Using VASP with r2SCAN, we search for the biaxial strain in the (0001) plane giving MoN2 (P-6m2) a phonon-limited hole mobility at 300 K normal to the strained plane of 4035 cm²/(V s), within 70 cm²/(V s). Mobilities combine HSE06 bands (VASP) with GGA electron–phonon couplings (Quantum ESPRESSO). Any run has to use one of 0, +0.75, +1.5 and +2.25 %.

At 0 %, the first result is 5068 cm²/(V s).

Since the opening run used a limiting setting and its value was too high, only one side is left to try. Running +1.5 % next gives 4042 cm²/(V s). After two runs, +1.5 % gives 4042 cm²/(V s), which meets the target of 4035 cm²/(V s).